# A target elastic constant C11 among crystals of the CsCl type

Which of 8 crystals of the CsCl type has an elastic constant C11 of 21.7 GPa, within 5.0 GPa? The elastic constant C11 is calculated with PBE in VASP, one candidate at a time.

Below is the volume per atom for each candidate, as found in earlier calculations.

```
candidate  volume per atom (Å³)
CsI                        50.9
TlI                        39.4
ZnNi                       12.1
RbI                        45.2
TiAu                       17.5
VMn                        11.8
TiAg                       17.7
KI                         41.0
```

In earlier results for crystals of the CsCl type, volume per atom and elastic constant C11 mostly move in opposite directions. A candidate with a larger volume per atom is therefore expected to have a lower elastic constant C11.

The first candidate is VMn, with an elastic constant C11 of 491.3 GPa.

That is too high, so the next candidate has a larger volume per atom: CsI, at 50.9 Å³. It gives 21.2 GPa.

A match. Search finished after two runs.